Which of the crystals that contain hafnium has the wanted density of states near the Fermi level

One candidate at a time, AM05 calculations in VASP give the density of states near the Fermi level of 15 crystals that contain hafnium until one reaches 1.023 states/eV per atom, within 0.050 states/eV per atom. The crystal structures were relaxed beforehand with PBEsol. The mean atomic mass is already known for every candidate:

```
candidate     structure  mean atomic mass (u)
HfNbCrN3           P3m1                    61
HfNb3N4            R-3m                    64
HfV             WC type                   115
HfCo2       cubic Laves                    99
HfTiSi2          P2_1/m                    71
Zr2Hf2C3N           R3m                    74
Sr2HfNbO6        P4/mmm                    54
HfNiSiGe         Pmn2_1                    84
HfCoW              Fmmm                   140
HfTi2WSi4            Pm                    71
HfVCd              I4mm                   114
Hf2TaMoSi4         Pmm2                    93
HfNbPb2O6          I4mm                    78
ZrHfSiGe         Pmn2_1                    93
HfTi3CrN5          I4mm                    44
```

For crystals that contain hafnium, a higher mean atomic mass has mostly come with a higher density of states near the Fermi level in earlier results, and the choice uses this.

ZrHfSiGe comes first, with a density of states near the Fermi level of 0.216 states/eV per atom.

Below target, so HfV is chosen for its higher mean atomic mass of 115 u. It yields 1.426 states/eV per atom.

A straight line through the last two results puts the target at a mean atomic mass of about 108 u. Closest among those left is HfVCd (114 u), which gives 0.992 states/eV per atom.

With this result, the crystal sought is identified.